## Determination of the biaxial strain in the (0001) plane that gives In2CS (P3m1) the required mean nearest-neighbour distance

Calculations with PBE in GPAW are carried out at several settings of biaxial strain in the (0001) plane in order to determine where the mean nearest-neighbour distance of In2CS (P3m1) reaches 2.3095 Å, within 0.0020 Å. The set of admissible settings is restricted to -1, 0, +1 and +2 %.

At -1 %, the starting point, the calculation returns 2.2863 Å. At this stage the result is too low. It is known that stretching a crystal usually moves its atoms apart. The search therefore moves to +1 %, where the calculated value is 2.3040 Å. From the last two points, a linear estimate puts the target at roughly +1.6 %. Using +2 %, the nearest available setting, the calculation gives 2.3128 Å. The target of 2.3095 Å lies between the results for +1 % and +2 %, which are neighbouring settings, but neither result is within the tolerance. The closer of the two is +2 %, with 2.3128 Å. Linear interpolation between the two results places the target at about +1.6 %.